Dependence of the density of states near the Fermi level of Ti3WSi3Ge (Pm) on biaxial strain in the (001) plane

Calculations with r2SCAN in VASP 6.6.1 are used to find the biaxial strain in the (001) plane that gives Ti3WSi3Ge (Pm) a density of states near the Fermi level of 0.566 states/eV per atom, with a tolerance of 0.007 states/eV per atom. Runs are available at -1.2, 0, +1.2 and +2.4 % and at no intermediate or further settings.

Starting at 0 %, the calculated value is 0.450 states/eV per atom. Too low a value was obtained. With only one run the direction is unknown, so a second one is done at +1.2 %. It gives 0.497 states/eV per atom. The straight line through the two most recent results crosses the target at about +3.0 %. At +2.4 %, the nearest setting available, the result is 0.567 states/eV per atom. Since this is close enough to 0.566 states/eV per atom, the search is complete.